The biaxial strain in the (110) plane at which the volume per atom of MgAg2SnSe4 (I-42m) equals 26.552 Å³ within 0.040 Å³ is sought. Calculations are carried out with PET-OMAD-S in UPET 0.3.1. Runs are restricted to the settings -1.5, -0.75, 0, +0.75 and +1.5 %.

A first calculation at 0 % yields 26.713 Å³. Because stretching a crystal usually gives it more volume and the current value is too high, -0.75 % is chosen for the next run. It yields 26.542 Å³. The search therefore ends, the target of 26.552 Å³ having been reached within the tolerance after two runs. An exact value of 26.552 Å³ is expected at roughly -0.706 %, as estimated by interpolation between runs.